One by one, 15 crystals of four elements can be calculated with PBEsol in VASP 6.6.1. The question is which of them has a volume per atom of 14.943 Å³, within 0.200 Å³. What is known in advance is the mean atomic mass of each candidate, given in the following table.

```
candidate	mean atomic mass (u)
TiWPC (R3m)	69
Ga4SiSnO10 (Amm2)	37
Mn6ZnAgC2 (P4/mmm)	53
CaInTlN2 (Cm)	77
ZrNbNi4Si4 (Cmmm)	53
Sr2PdWO6 (Fm-3m)	56
TiAlCoCu (P4mm)	49
ZrMoSi3Ge (Amm2)	57
HfTi2TaSi4 (Pmmm)	71
Ga2InAsN2 (Cm)	60
AlIn2As2P (P3m1)	73
Al4NiPtIr2 (Pm)	93
HfTiN2O (I4mm)	54
Sr3HfNb2O9 (Cmmm)	51
CrWMo2O12 (P1)	39
```

The search is guided by earlier results for crystals of four elements, in which a higher mean atomic mass usually came with a larger volume per atom.

The search starts with Ga2InAsN2, whose volume per atom turns out to be 15.866 Å³. Since the result is too high, the search turns to Sr2PdWO6, whose mean atomic mass is lower at 56 u. Its result is 13.131 Å³. The last two results, taken along a straight line, suggest a mean atomic mass of about 59 u. Among the remaining candidates, ZrMoSi3Ge with 57 u lies closest. Its result is 15.068 Å³. The value lies within the tolerance, which makes this crystal the answer to the search.